### Biaxial strain in the (001) plane as a means of setting the volume per atom of TiVCo2Si2 (P2_1/m)

At which biaxial strain in the (001) plane does the volume per atom of TiVCo2Si2 (P2_1/m) attain 11.760 Å³, within a tolerance of 0.030 Å³? This question is addressed by LDA calculations in VASP. The available runs are restricted to settings of -2, -1, 0, +1 and +2 %.

An initial calculation at 0 % yields 11.890 Å³.

The value obtained so far is too high. Since stretching a crystal usually gives it more volume, the next run used -1 %, which gave 11.748 Å³. The result agrees with the target of 11.760 Å³ within the tolerance, which concludes the search.